Finding a crystal with a wanted electronic permittivity among crystals of three elements

Using PBEsol in VASP 6.6.1, we will calculate the electronic permittivity of 14 crystals of three elements one by one until we find one at 4.991, allowing a deviation of 0.200. These calculations start from structures that had already been relaxed with PBE.

The table below collects the band gap for all candidates, known from earlier calculations.

```
candidate         band gap (eV)
Na3TaSe4 (I-43m)           1.59
ScInN2 (R-3m)              1.80
Rb2ZrCl6 (Fm-3m)           3.58
Cs2BrCl (R-3m)             4.31
ZrGeO4 (Pc)                3.37
Si2GeN4 (Imma)             1.76
SrPbCl4 (R-3m)             4.01
SiSnC2 (P6_3mc)            1.03
SrCa2F6 (I4/mmm)           6.71
ScAlN2 (P3m1)              3.10
Cs2ZrCl6 (Fm-3m)           3.65
Al2BN3 (P3m1)              2.96
K2NaCl3 (P-3m1)            4.81
YAl2N3 (P3m1)              2.04
```

What do earlier results for crystals of three elements tell us? Mostly, a larger band gap goes together with a lower electronic permittivity, and we will let this guide the choice. Starting with Na3TaSe4, the calculation yields 5.708. That is too high, so next is a crystal with a larger band gap: YAl2N3, at 2.04 eV. It gives 6.176. This time the rule of thumb did not hold: YAl2N3 took us further from the target. Clearly the band gap is not the only factor, so we go on. Because the result is too high, we choose Al2BN3, whose band gap of 2.96 eV is larger. Its result is 4.856. This is the crystal we were looking for, so the search is finished.